The question is at which pressure the mean nearest-neighbour distance of LuNbO4 (P-4m2) reaches 2.0591 Å, within 0.0009 Å. This can be answered with calculations using PBE in CP2K. Of all the settings one might want, only 0, 5, 10 and 20 GPa can actually be computed.

The first run, at 0 GPa, gives 2.0773 Å. So far the result is too high, and because pressure usually brings the atoms closer together, the search moves to 10 GPa. That run gives 2.0690 Å. The linear estimate from the last two runs is about 21.9 GPa. The nearest setting I can use is 20 GPa, and it gives 2.0597 Å. This result is close enough to 2.0591 Å, and the search ends after three runs.